## Pressure as a means of setting the lattice parameter a of PF3 (P6_3)

The aim is to determine the pressure for which PF3 (P6_3) attains a lattice parameter a of 5.37 Å, within a tolerance of 0.02 Å. The calculations are carried out in Quantum ESPRESSO 7.5 with rev-vdW-DF2. Calculations are available only at the following settings: 0, 1, 2, 3 and 4 GPa.

The first run, at 0 GPa, gives 5.88 Å. So far the result is too high. It is known that pressure usually shortens the lattice parameters. The search therefore moves to 1 GPa, which yields 5.53 Å. Although the last step brought the value closer to the target, it was insufficient, and a run at 2 GPa, further along, follows. It yields 5.43 Å. A linear estimate based on the last two results places the target near 2.6 GPa. The closest setting that can be used is 3 GPa, and it yields 5.36 Å. This value meets the target of 5.37 Å within the tolerance, which concludes the search.